Which strain along [001] under uniaxial stress gives HfSi5N8 (I-4) the wanted transverse strain

At which strain along [001] under uniaxial stress does the transverse strain of HfSi5N8 (I-4) reach -0.57 %, within 0.05 %? We answer this with PET-MAD-S 1.6 calculations in UPET 0.3.1. The calculations can be set up for the following settings and no others: -1.6, -0.8, +0.8 and +1.6 %.

The first run, at +0.8 %, gives -0.26 %. It is known that a crystal that is stretched in one direction usually shrinks across it. The value so far is too high, so the next run uses +1.6 %, with a result of -0.54 %. This falls within the tolerance. The search is complete after two runs.